At which pressure does the lattice parameter c of CaC2 (I4/mmm) come to 6.17 Å, within 0.01 Å? We answer this with r2SCAN runs in VASP 6.6.1. We can run the calculations only at 0, 5, 10, 15 and 20 GPa.

First run at 0 GPa: 6.41 Å. We know that pressure usually shortens the lattice parameters. With the value too high, the next setting is 5 GPa, and it returns 6.31 Å. From the last two runs a straight line gives roughly 12.0 GPa. We take 10 GPa as the nearest setting. Result: 6.24 Å. A straight line through the last two runs reaches the target at about 15.0 GPa. The nearest available setting is 15 GPa, and it gives 6.17 Å. That lies close enough to 6.17 Å, and the search ends after four runs.